The task: find the biaxial strain in the (100) plane at which PbZrO3 (P4mm) has a volume per atom of 15.11 Å³, to within 0.03 Å³. Each run is a SevenNet-0+D3(BJ) calculation in SevenNet 0.13.0. The choice is limited to 0, +1.2, +2.4 and +3.6 %, the only settings at which runs can be made.

The search begins at 0 %, which gives 14.89 Å³. The current value is too low. Since stretching a crystal usually gives it more volume, we choose +2.4 %, and the result is 15.36 Å³. A linear estimate from the last two runs points to about +1.1 %, so we run at +1.2 %, the closest setting, and get 15.13 Å³. That is close enough to 15.11 Å³, so we stop.